### The thickness of a film with (11-20) faces that gives CaSi2 (CdI2 type) a chosen density of states near the Fermi level

For CaSi2 (CdI2 type), the aim is to locate the thickness of a film with (11-20) faces at which the density of states near the Fermi level equals 0.271 states/eV per atom within 0.010 states/eV per atom. The runs below were done with LDA in Quantum ESPRESSO. Atomic positions and cells were taken from a prior relaxation with PBEsol. Calculations for this entry are available only at 5.8, 7.7, 9.7 and 11.6 Å.

The search begins at 11.6 Å, where the result is 0.225 states/eV per atom. The opening run sat at the end of the available range and fell short of the target. Only one direction is left to try, so 7.7 Å follows, with a result of 0.376 states/eV per atom. Since the target falls between the values found at 7.7 Å and at 11.6 Å, 9.7 Å is tried next. It gives 0.267 states/eV per atom. With this the result falls inside the tolerance, so no further runs are needed.